## Identifying, among sheets that contain sulfur, a crystal of given electron affinity

Which of 14 sheets that contain sulfur has an electron affinity of 3.8 eV, within 0.1 eV, is determined by calculating the electron affinity of one candidate at a time with r2SCAN+rVV10 in VASP. Structural relaxation preceded the calculations and was carried out with PBE+D3(BJ). Values of band gap for the candidates, as obtained in earlier calculations, are collected below.

| candidate | form | band gap (eV) |
|---|---|---|
| As2S3 | single layer | 2.27 |
| ZrSnSe2S2 | 2 layers | 0.00 |
| HfTiSe2S2 | single layer | 0.20 |
| PtSnS4 | single layer | 1.43 |
| CuH2SO5 | 2 layers | 1.39 |
| HfS2 | 4 layers | 1.37 |
| Sb4Te3S3 | 2 layers | 0.42 |
| PtS2 | single layer | 2.03 |
| Pt2Se3S | single layer | 0.36 |
| Sb2S2IBr | single layer | 2.08 |
| ZrSeS | 4 layers | 0.37 |
| SiSn3S8 | 2 layers | 1.50 |
| GeS2 | single layer | 1.83 |
| Hf3TeS5 | single layer | 0.17 |

The selection relies on a trend seen in earlier results for sheets that contain sulfur: a larger band gap mostly accompanies a smaller electron affinity.

For the first candidate, GeS2, the electron affinity comes out as 4.1 eV. As the result lies above the target, Sb2S2IBr is chosen next for its larger band gap of 2.08 eV. It yields 3.8 eV. The result agrees with the target of 3.8 eV within the tolerance, and this crystal is therefore the one that was sought.